Choice of a crystal with a prescribed electronic permittivity from crystals of space group R3m

This section looks among 17 crystals of space group R3m for one whose electronic permittivity lies within 0.3 of 5.9. Each candidate was calculated in turn with PBE in the unnamed plane-wave code. For each candidate, the minimum direct gap was already available from earlier calculations. These values are as follows.

\begin{tabular}{lr}
\hline
candidate & minimum direct gap (eV) \\
\hline
NaCNO & 4.60 \\
Sc3AlGaN5 & 1.57 \\
ZnPbTeSe & 1.45 \\
AlBP2 & 1.43 \\
Al2CS & 1.82 \\
ZnS & 2.04 \\
CsTlPtBr3Cl3 & 1.65 \\
Sc3AlInN5 & 1.68 \\
Si2GeN4 & 2.59 \\
YSc2GaN4 & 1.50 \\
YSc2InN4 & 1.58 \\
Na3SbSeS3 & 1.66 \\
KBrO3 & 3.99 \\
SrCaNCl & 2.15 \\
MgSe & 2.55 \\
Na3SI & 2.49 \\
LiYTe2 & 2.06 \\
\hline
\end{tabular}

In earlier results for crystals of space group R3m, those with a larger minimum direct gap mostly had a lower electronic permittivity. I relied on this when choosing the next candidate. I began with LiYTe2, which gave 5.3. The value was too low. Al2CS has a smaller minimum direct gap (1.82 eV) and gave 7.0. A straight line through the last two results put the target at a minimum direct gap of about 1.98 eV. Of the remaining candidates, ZnS came nearest (2.04 eV) and gave 5.9. This crystal is the one that was sought, and the search ended after three runs.